Finding the strain along [001] under uniaxial stress at which AlGaInAs3 (Cm) reaches a set band gap

I search for the strain along [001] under uniaxial stress that gives AlGaInAs3 (Cm) a band gap of 0.581 eV (tolerance 0.004 eV), calculating with PBEsol in GPAW 26.7.0. The settings available to me are -1, -0.5, 0, +0.5 and +1 %, and no others.

At 0 % the first run gives 0.540 eV. The value is below the target, but one point is not enough to know which way to go. At −0.5 % I get 0.561 eV. From a straight line through the last two runs the target should lie at about −0.98 %. At −1 %, the closest I can use, I get 0.581 eV. The run at −1 % gives 0.581 eV, which meets the target. I stop here after three runs.

All runs described above are listed below in the order I made them.

| strain (%) | band gap (eV) |
|---|---|
| 0 | 0.540 |
| −0.5 | 0.561 |
| −1 | 0.581 |